We seek the pressure at which SnTe (rock salt) has a change in volume per atom of -1.2 % (tolerance 0.2 %). The change in volume per atom is calculated with PET-OMat-S, using UPET 0.3.1. Restrict the search to 0.5, 1, 1.5 and 2 GPa, since these are the only settings at which runs can be carried out.

Run 1 at 1.5 GPa: -3.5 %. The result is too low. To find the direction a second run is needed: at 0.5 GPa it gives -1.2 %. The result agrees with the target of -1.2 % within the tolerance, so no further runs are needed.